Search for the pressure that gives AlB3N4 (Imm2) the wanted minimum direct gap

Here the question is at what pressure the minimum direct gap of AlB3N4 (Imm2) comes to 4.92 eV within 0.01 eV, and it is answered by GLLB-SC calculations run in GPAW. Prior to computing the properties, each structure was relaxed with r2SCAN+D3(BJ). Runs are restricted to 0, 1.5, 3 and 4.5 GPa.

At 0 GPa, the initial value is 5.18 eV. At the outermost setting the value already exceeded the target, which leaves settings on one side only. Of these, 1.5 GPa is run next, with a result of 5.10 eV. A straight line through the last two runs reaches the target at about 4.9 GPa. The nearest available setting is 4.5 GPa, which gives 4.92 eV. This lies within the tolerance, so the search ends here.